Problem: at which biaxial strain in the (0001) plane does the mean nearest-neighbour distance of NiCl2 (R-3m) reach 2.3763 Å, within 0.0020 Å? Calculations with rev-vdW-DF2 in VASP 6.6.1 answer this. Only the following settings are available for calculation: -2, -1, 0, +1 and +2 %.

At 0 %, the first run yields 2.3838 Å. With the value too high, the next setting is chosen on the side indicated by physics: stretching a crystal usually moves its atoms apart. This gives -1 %, with the result 2.3750 Å. This meets the target 2.3763 Å within the tolerance. The search ends, having taken two runs. The interpolated setting for exactly 2.3763 Å is about -0.85 %.